# Selecting among crystals of four elements by mean nearest-neighbour distance

The aim is to find, among 11 crystals of four elements, a crystal whose mean nearest-neighbour distance comes to 2.7050 Å within 0.0300 Å. The mean nearest-neighbour distance of one candidate at a time is calculated with rVV10 in VASP.

Each candidate's mean atomic mass was already known, and these values are collected below.

```
candidate,mean atomic mass (u)
NbMoSe3S (Pmm2),76.30
HfMoN2F2 (P-4m2),56.74
CoNi2PtB2 (Fmm2),65.50
YGe2SbTe5 (P3m1),110.44
ZrNb2WN4 (P3m1),64.61
Ge2Sn4Te3Se3 (P2/m),103.32
VMoTe3S (P3m1),93.63
Bi5AsTe3Se3 (P3m1),144.96
WSn3Se4S4 (P-6m2),82.01
AlGe2SbTe5 (P3m1),103.56
PbBi2Te2S2 (R-3m),134.93
```

Earlier results for crystals of four elements show that those with a higher mean atomic mass mostly have a larger mean nearest-neighbour distance, and this guided the choice of candidates.

The search starts with YGe2SbTe5, whose mean nearest-neighbour distance comes out at 3.0219 Å.

Since the value lies above the target, the search moves to a lower mean atomic mass and takes WSn3Se4S4 (82.01 u), which yields 2.6882 Å.

This crystal is the one that was looked for, and the search stopped here.